Films that contain indium screened for a given electron affinity

The question is which of 9 films that contain indium has an electron affinity of 3.43 eV, within 0.05 eV. The electron affinity is calculated for one candidate at a time with HSE06@PBE in GPAW 26.7.0. All structures had been relaxed beforehand, with r2SCAN. From earlier calculations, the following values of band gap are available for the candidates:

\begin{tabular}{lrrr}
\hline
candidate & crystal structure & film & band gap (eV) \\
\hline
InAlN2(010) & Cm & 5.0 Å & 1.8 \\
AlIn2P3(010) & Cc & 7.0 Å & 2.2 \\
AlInAsP(100) & Pmn2\_1 & 4.1 Å & 2.6 \\
Cs2NaInCl6(110) & Fm-3m & 11.1 Å & 4.3 \\
AlInSbP(11-20) & R3m & 6.4 Å & 1.0 \\
AlInP2(100) & P-4m2 & 6.0 Å & 1.1 \\
Al2InAs3(11-20) & P3m1 & 4.1 Å & 2.5 \\
InAlSb2(11-20) & R3m & 9.0 Å & 1.4 \\
GaInS3(11-20) & R3c & 9.5 Å & 2.0 \\
\hline
\end{tabular}

Earlier results for films that contain indium show that those with a larger band gap mostly have a smaller electron affinity. This was used to guide the choice of candidates.

1. The first candidate is AlInP2(100), for which 4.62 eV is obtained.
2. Since the value is too high, a larger band gap is looked for. AlInAsP(100) (2.6 eV) is chosen and gives 3.44 eV.

3.44 eV is calculated for AlInAsP(100), so the target is met.